Using PBE+SOC in FLEUR MaX-R8.1, we look for the biaxial strain in its plane at which the minimum direct gap of MoTe2 (single layer) comes to 1.042 eV, with a tolerance of 0.009 eV. The calculations use crystal structures that we relax beforehand with PBEsol. Only the settings -1, -0.5, 0, +0.5 and +1 % are open to us for calculations.

At -1 %, our first run yields 1.181 eV. I start at one end of the range, and the result is too high. This leaves settings on one side only. With -0.5 %, the value becomes 1.134 eV.

From a linear estimate based on the last two runs, we expect the target near +0.48 %. We run at +0.5 %, the closest available setting, and obtain 1.044 eV. This meets the target of 1.042 eV within the tolerance, and the search finishes after three runs.

The following table summarises each run of this search in the order it takes place.

| strain (%) | minimum direct gap (eV) |
|---|---|
| -1 | 1.181 |
| -0.5 | 1.134 |
| 0.5 | 1.044 |